Search across 10 crystals with the zinc-blende structure. Target maximum zone-centre phonon frequency without LO shift: 320 cm⁻¹ ± 10 cm⁻¹. Each candidate is run with MACE-MPA-0 in MACE 0.3.16.

Earlier calculations supply bulk modulus for all candidates, listed below.

| candidate | bulk modulus (GPa) |
|---|---|
| GaN | 153.0 |
| AlP | 95.9 |
| HgS | 48.4 |
| ScN | 141.8 |
| GaAs | 64.6 |
| SiGe | 75.2 |
| InSb | 40.2 |
| BN | 350.6 |
| MoC | 153.9 |
| GePb | 29.8 |

The choice follows a trend seen before in crystals with the zinc-blende structure. A higher bulk modulus there mostly means a higher maximum zone-centre phonon frequency without LO shift. The first crystal calculated is GePb, with a maximum zone-centre phonon frequency without LO shift of 151 cm⁻¹. The result is below target, so SiGe, with a higher bulk modulus of 75.2 GPa, is next. It gives 316 cm⁻¹. The result is close enough to 320 cm⁻¹, so this crystal is the one. Search finished.